# TaAlO4 (C2/m): adjusting biaxial strain in the (001) plane to obtain a required strain normal to the plane

For TaAlO4 (C2/m), the question is which biaxial strain in the (001) plane yields a strain normal to the plane of −0.356 %, within 0.080 %. The answer is sought through PET-MAD-S 1.6+D3(BJ) calculations performed with UPET. Results can be obtained at -1.5, -0.75, +0.75 and +1.5 %. Intermediate or additional settings are not available.

The search begins at −1.5 %, which gives 0.882 %.

At this stage the result is too high. It is known that a crystal that is stretched in a plane usually gets thinner across it. The search therefore moves to −0.75 %, where the value is 0.424 %.

From the last two runs, a linear estimate puts the target at approximately +0.53 %. The nearest setting that can be used is +0.75 %, which gives −0.404 %.

The value is sufficiently close to the target of −0.356 %, and the search is complete after three runs.

Table of all runs, listed in the order of execution:

```
strain (%)  normal strain (%)
−1.5                    0.882
−0.75                   0.424
0.75                   −0.404
```